The aim here is to find the biaxial strain in the (001) plane for which TiO2 (P4_2/mnm) has a mean nearest-neighbour distance of 1.91 Å, to within 0.01 Å. Calculations were carried out with LAMMPS 22 Jul 2025 at the Buckingham level. Runs are available at -1.2, 0, +1.2 and +2.4 % and at no other settings.

Starting at 0 %, we obtain 1.93 Å. The current value is too high. As stretching a crystal usually moves its atoms apart, the appropriate next setting is -1.2 %, and this yields 1.91 Å. With the target of 1.91 Å now matched within the tolerance, the search ends after two runs.